Using PBE+D3(BJ) in GPAW, we went through 12 sheets that contain gallium one candidate at a time, looking for one with a band gap of 1.781 eV, within 0.040 eV. We start from the mean nearest-neighbour distance values of the candidates, which earlier calculations have already provided.

```
candidate                           form  mean nearest-neighbour distance (Å)
Ga5InSe4S2                  single layer                                 2.43
Ga3InSe4                        2 layers                                 2.50
GaTlTeSe      parallel, Te over a hollow                                 2.66
GaInS2      turned 180°, S over a hollow                                 2.45
Ga5InSe6                        2 layers                                 2.49
Ga2SeS            turned 180°, Se over S                                 2.42
GaSBr                       single layer                                 2.47
GaInTeSe            parallel, Se over Ga                                 2.64
Ga2Te2ICl                       3 layers                                 2.48
GaS               turned 180°, S over Ga                                 2.36
Ga3SeS2                         3 layers                                 2.38
Ga2TeSe          turned 180°, Te over Ga                                 2.52
```

We are guided by earlier results for sheets that contain gallium, in which a larger mean nearest-neighbour distance mostly came with a smaller band gap. For GaS, the first candidate, we obtain 2.090 eV. To bring the result down, we pick a crystal with a larger mean nearest-neighbour distance, namely Ga2SeS (2.42 Å), and obtain 1.798 eV. This meets the target of 1.781 eV within the tolerance, so the search ends with this crystal.